## Locating the wanted volume per atom among crystals that contain mercury

Goal: a volume per atom of 11.41 Å³, within 0.70 Å³, among 14 crystals that contain mercury. One candidate per run, calculated with MACE-MPA-0 in MACE. Candidates and their known mean atomic mass:

| candidate | structure | mean atomic mass (u) |
|---|---|---|
| Zn6HgO7 | C2/m | 50.35 |
| HgRu4Pb | P-6m2 | 135.34 |
| CdHgS2 | P-4m2 | 94.28 |
| ZnHgAsBr | R3m | 105.20 |
| HgPb3Se4 | R-3m | 142.26 |
| CdHg3Te2Se2 | Cmm2 | 140.92 |
| Cu2HgSiSe4 | I-42m | 83.96 |
| HgSnN2 | R3m | 86.83 |
| MgHg4Te4Se | I-4 | 141.60 |
| ZnHg2Te2S | P3m1 | 125.64 |
| Be2HgS3 | P6_3mc | 52.47 |
| Hg8Te3Se2S3 | Pm | 140.10 |
| HfHgCO | P3m1 | 101.77 |
| MgHg3S2O2 | P3m1 | 90.27 |

Earlier results for crystals that contain mercury indicate that those with a higher mean atomic mass mostly have a larger volume per atom, and the search uses this.

Starting with Cu2HgSiSe4, the result is 23.39 Å³. Too high. A candidate with a lower mean atomic mass is next, Zn6HgO7 (50.35 u), which gives 11.30 Å³. The search stops here, since this crystal matches 11.41 Å³.